### Search among crystals with the Heusler structure for a target Drude plasma energy

Among 10 crystals with the Heusler structure, a crystal with a Drude plasma energy of 6.992 eV (tolerance 0.080 eV) is sought. Each candidate is calculated separately with PBEsol in VASP. The candidates and their Fermi velocity, as obtained in earlier calculations:

| candidate | mean Fermi velocity (×10⁵ m/s) |
|---|---|
| LiAl2Pd | 10.73 |
| TiNbSi2 | 3.41 |
| AlFe2Si | 3.24 |
| LuInCu2 | 7.26 |
| Li2InCu | 10.51 |
| LiIn2Pt | 10.82 |
| LiAl2Rh | 8.20 |
| BeGaCo2 | 4.13 |
| LiIn2Pd | 10.46 |
| LiGa2Pd | 10.66 |

Selection rule, valid for crystals with the Heusler structure: a higher Fermi velocity mostly indicates a higher Drude plasma energy, according to earlier results. The first candidate is LiIn2Pd. Its Drude plasma energy is 6.848 eV. To raise the result, LiIn2Pt is chosen, whose Fermi velocity is higher (10.82 ×10⁵ m/s). Its value is 7.020 eV. This crystal meets the criterion, which concludes the search.